### Density of states near the Fermi level screening of crystals of space group Cmmm

Among 10 crystals of space group Cmmm, we look for one whose density of states near the Fermi level equals 0.486 states/eV per atom within 0.020 states/eV per atom. SIESTA calculates the density of states near the Fermi level at the revPBE level for one candidate at a time. These calculations use structures previously relaxed with PBE. The mean atomic mass is known beforehand for each candidate:

```
candidate,mean atomic mass (u)
HfVO4,49
ZrTi3N4,36
ZrMo3N4,54
Fe3Co2Pd,65
TiRuO4,35
Mn2AlB2,32
Fe3Co2Ni,57
MnFe2,56
Fe3Co2Pt,80
TiAl2,34
```

Within crystals of space group Cmmm, a higher mean atomic mass mostly means a higher density of states near the Fermi level, as earlier results show. This trend steers the selection.

1. First, ZrTi3N4 yields 0.423 states/eV per atom.
2. The result falls short of the target. We move to a higher mean atomic mass and take HfVO4 (49 u), which yields 0.488 states/eV per atom.

This crystal satisfies the target of 0.486 states/eV per atom within the tolerance, and the search closes after two runs.